**Density of SrSnO3 (cubic perovskite) as a function of strain along [111] under uniaxial stress**

The question is: what strain along [111] under uniaxial stress brings the density of SrSnO3 (cubic perovskite) to 6.06 g/cm³, to within 0.01 g/cm³? The calculations use PBEsol in CP2K. The available settings are -2, -1, 0, +1 and +2 %. Values between them cannot be run.

The first run, at 0 %, gives 6.12 g/cm³.

At this point the result is too high. It is known that stretching a crystal usually lowers its density. Applying this, the next setting is +1 %, and the run gives 6.09 g/cm³.

A linear estimate from the last two runs puts the target near +2.0 %. We use the closest available setting, +2 %. It gives 6.06 g/cm³.

This result is within the tolerance, and the search ends after three runs.